Here the biaxial strain in the (001) plane serves as the setting to be tuned. The goal is a maximum zone-centre phonon frequency without LO shift of 844 cm⁻¹ for BN (zinc blende), within 2 cm⁻¹, as calculated with SevenNet-0+D3(BJ) in SevenNet. Runs could be carried out at -4.5, -3, -1.5 and 0 % and at no other setting.

At -4.5 %, the result is 862 cm⁻¹. The first run was made at an extreme setting. Its result was too high. This left only the settings on one side as candidates. The next choice was -3 %, which gave 845 cm⁻¹. This result lies within the tolerance, so the search ends here.